## Search over biaxial strain in the (001) plane for a target minimum direct gap of AlGa2As3 (I-4m2)

The task is to find the biaxial strain in the (001) plane at which the minimum direct gap of AlGa2As3 (I-4m2) reaches 1.448 eV, within 0.020 eV. This is determined by calculations with r2SCAN in VASP. Settings other than -2.4, -1.2, 0, +1.2 and +2.4 % cannot be run.

The first run, at 0 %, gives 1.372 eV. The value lies below the target. To fix the direction, a further run at +1.2 % is made. It gives 1.192 eV. The last step went in the wrong direction, so the next run is at -2.4 %, on the other side. It gives 1.494 eV. The target lies between the results at -2.4 % and 0 %, so the next run is at -1.2 %, between them. It gives 1.438 eV. The result is within the tolerance, so no further runs are needed. Total: four runs.